At which share of Si replaced by Sn does the band gap of SiO2 (Fd-3m) come to 2.9 eV, to within 0.3 eV? We answer this question with PBEsol+D3(BJ) calculations in GPAW 26.7.0. The structures on which these results rest had been relaxed with r2SCAN beforehand. Calculations are available only at the following settings: 0, 25, 50, 75 and 100 %.

The calculation at 75 %, our starting point, gives 1.9 eV. The result lies below the target. To learn in which direction to move, we make a second run at 100 % and obtain 1.4 eV. From a linear estimate based on the last two runs, the target should be reached at about 25 %. The run at 25 %, the nearest possible setting, gives 3.6 eV. A straight line through the last two runs reaches the target at about 49 %. The nearest available setting is 50 %, which gives 2.9 eV. This lies within the tolerance of the target, and the search ends here after four runs.